The question here is at which pressure the lattice parameter c of LaScAl2O6 (P4/mmm) reaches 7.30 Å, within 0.01 Å. We answer it with r2SCAN+rVV10 calculations in VASP. The choice is limited to 0, 3, 6 and 9 GPa. Runs at other settings are not possible.

A first run at 0 GPa yields 7.38 Å. The result so far is too high, and pressure usually shortens the lattice parameters. On that basis the search continues with 3 GPa, which returns 7.34 Å. Following a straight line through the last two runs leads to roughly 6.0 GPa. The closest available setting, 6 GPa, yields 7.31 Å. This meets the target of 7.30 Å within the tolerance, so no further runs are needed.